The task is to find the biaxial strain in the (0001) plane at which NbN (WC type) has a volume per atom of 10.76 Å³, within 0.05 Å³. The runs use PBEsol in Quantum ESPRESSO 7.5. Only the following settings are available: -1.5, 0, +1.5 and +3 %.

A first calculation at 0 % yields 10.64 Å³. Next step: +3 %, chosen because the value is too low and stretching a crystal usually gives it more volume. This run gives 11.18 Å³.

The runs at 0 % and +3 % bracket the target. A run at +1.5 %, between them, gives 10.91 Å³. Neither 0 % nor +1.5 % gives a result within the tolerance, although the target of 10.76 Å³ lies between them and no setting exists in between. The nearer one is 0 %, which gives 10.64 Å³. Interpolating linearly, the target would be reached at about +0.7 %.